### Finding a crystal with a set c-axis phonon-limited resistivity at 300 K among crystals that contain copper

Which of 12 crystals that contain copper had a c-axis phonon-limited resistivity at 300 K of 2.4 μΩ cm, within 0.6 μΩ cm? We calculated one candidate after another with r2SCAN in the unnamed plane-wave code.

The table below lists the Drude plasma energy of each candidate from earlier calculations.

\begin{tabular}{lrr}
\hline
candidate & structure & Drude plasma energy (eV) \\
\hline
Cu2Ag & I4/mmm & 8.7 \\
AlCuIr & P3m1 & 5.7 \\
ZnNiCu2 & P4/mmm & 6.0 \\
Ta3Cu2 & I4/mmm & 4.6 \\
TaCo2Cu & P4/mmm & 2.9 \\
TiCu2 & P6/mmm & 5.2 \\
Al3NiCu2 & P-3m1 & 6.7 \\
AlNiCu & P3m1 & 6.1 \\
CuPt & WC type & 7.1 \\
Cu5Ag & P4/mmm & 8.7 \\
Cu3Sn & I4/mmm & 7.7 \\
Ni3CuSn2 & P6/mmm & 4.6 \\
\hline
\end{tabular}

For crystals that contain copper, a higher Drude plasma energy had mostly come with a lower c-axis phonon-limited resistivity at 300 K in earlier results, so the search followed that trend.

We started with Ni3CuSn2, which gave 3.7 μΩ cm.

To bring the value down, we picked TiCu2, with a higher Drude plasma energy of 5.2 eV, and obtained 16.3 μΩ cm.

For TiCu2, the value went the wrong way, which showed that the Drude plasma energy was not the only factor. We carried on. Since the result was too high, we chose Al3NiCu2, with a higher Drude plasma energy of 6.7 eV. It gave 6.7 μΩ cm.

A linear estimate from the last two results gave a Drude plasma energy of about 7.4 eV. The closest remaining candidate was Cu3Sn (7.7 eV), which gave 6.3 μΩ cm.

Too high: the next choice was Cu2Ag, whose Drude plasma energy was higher at 8.7 eV. The result was 2.6 μΩ cm.

It met the target of 2.4 μΩ cm, so no further crystals were examined.